Among 13 crystals that contain titanium, the workflow seeks one with a formation energy within 0.1000 eV/atom of -0.4899 eV/atom, calculating the formation energy with PBEsol in Quantum ESPRESSO for one candidate at a time. The volume per atom of every candidate is known from earlier calculations and is listed below.

```
candidate	structure	volume per atom (Å³)
Ti2CuPt	P4mm	14.64
CaTiSnPbO6	F-43m	12.48
NaTi2O4	Imm2	12.01
Zr2HfTiS8	C222	21.97
HfTiC2	P3m1	13.28
Ti2Al2Cu	R3m	15.43
ScTi6Ta	P-6m2	17.48
Ca2TiNiO6	P4/mmm	10.60
TiCu2AgW	I4mm	14.12
Ti2SO	Imm2	12.11
Ba2HfTiO6	Amm2	13.61
Ti3Co2Cu	P4/mmm	13.03
TiNbAlC	P3m1	13.93
```

The choice is guided by earlier results for crystals that contain titanium: a larger volume per atom there mostly comes with a higher formation energy.

The first candidate is NaTi2O4, with a formation energy of -2.7711 eV/atom. Next, with a larger volume per atom: ScTi6Ta (17.48 Å³), giving 0.0575 eV/atom. Linear estimate: volume per atom of about 16.42 Å³. Nearest remaining candidate: Ti2Al2Cu (15.43 Å³), giving -0.0615 eV/atom. Too high. A candidate with a smaller volume per atom is next, Ti2CuPt (14.64 Å³), which gives -0.4977 eV/atom. This crystal is the one sought, and the search ends.